Reaching a wanted lattice parameter c in Co2Ni2RuSi10 (R3m) by adjusting the pressure

Our aim is to find the pressure at which Co2Ni2RuSi10 (R3m) has a lattice parameter c of 47.4458 Å, within 0.0400 Å. To this end we carry out a series of PBEsol calculations in the unnamed code. In answering this, we are restricted to the settings at which a run can be made, namely 0, 3, 6 and 12 GPa.

We begin at 12 GPa, where the calculation yields 46.8640 Å.

We know that pressure usually shortens the lattice parameters. With the current value too low, this points us toward 3 GPa, and the run there gives 47.4532 Å. Since this is within the tolerance of the target, the search ends at this point.